Substitution energy across point defects in crystals that contain arsenic: locating a wanted value

Which of 9 point defects in crystals that contain arsenic has a substitution energy of 1.556 eV, within 0.070 eV? We answer this by calculating the substitution energy with PBE+D3(BJ) in CP2K, one candidate after the other. The following table gives the change in volume per atom for each candidate, as obtained in earlier calculations.

| candidate | crystal structure | defect | change in volume (%) |
|---|---|---|---|
| Ca2AsCl | P3m1 | Se-doped, cell of 36 atoms | -0.198 |
| RbSr3AsSe2 | P4/mmm | Te-doped, cell of 28 atoms | 1.491 |
| Ga3Sb2As | Imm2 | In-doped, cell of 30 atoms | 1.336 |
| GaIn2AsP2 | P3m1 | Cd-doped, cell of 24 atoms | 1.484 |
| GaAlAs2 | P-4m2 | Sn-doped, +2% biaxial strain in the (001) plane, cell of 32 atoms | 1.272 |
| Ga3SbAs2 | I-4m2 | In-doped, cell of 30 atoms | 1.450 |
| Al4AsP3 | R3m | Sb-doped, cell of 32 atoms | 1.611 |
| Al2SbAs | P-4m2 | Si-doped, cell of 32 atoms | -0.050 |
| Ga3In3As4P2 | C222 | C-doped, cell of 24 atoms | -3.795 |

Among point defects in crystals that contain arsenic, a larger change in volume per atom has mostly gone with a lower substitution energy in earlier results, and the search uses this to choose the next candidate. The first candidate is Cd-doped GaIn2AsP2, and its substitution energy comes out as 1.173 eV. The target lies above this result, so the search continues with Sn-doped GaAlAs2, which has a smaller change in volume per atom of 1.272 %. It yields 1.520 eV. Its result is within the tolerance, so the search stops here with this crystal as the answer.